**Finding the strain along [1-100] under uniaxial stress that gives Ti2Si3C5 (R3m) a target volume per atom**

The aim is to find the strain along [1-100] under uniaxial stress at which Ti2Si3C5 (R3m) has a volume per atom of 11.38 Å³ to within 0.01 Å³, using PBEsol in VASP. Calculations can only be run at the following settings: -0.8, 0, +0.8 and +1.6 %.

At -0.8 % the result is 11.28 Å³. Stretching a crystal usually gives it more volume, as is well established. With the value too low, the search moves to 0 % and obtains 11.33 Å³. The last two points, joined by a straight line, meet the target at about +0.80 %. We used +0.8 %, the nearest setting, which gives 11.38 Å³. That is within the tolerance of the target, so the search stops here.